We want to find the pressure at which Na6GeS (P-6m2) has a lattice parameter a of 5.00 Å, to within 0.01 Å. The calculations are done with PBE in GPAW. Each run must use one of the settings 0, 1, 2 and 4 GPa. Other settings are not available.

Run 1 is made at 0 GPa. Result: 5.14 Å.

Known from physics: pressure usually shortens the lattice parameters. With the current value too high, the search moves to 2 GPa and obtains 5.00 Å.

Since this value is within the tolerance, we stop here, after two runs.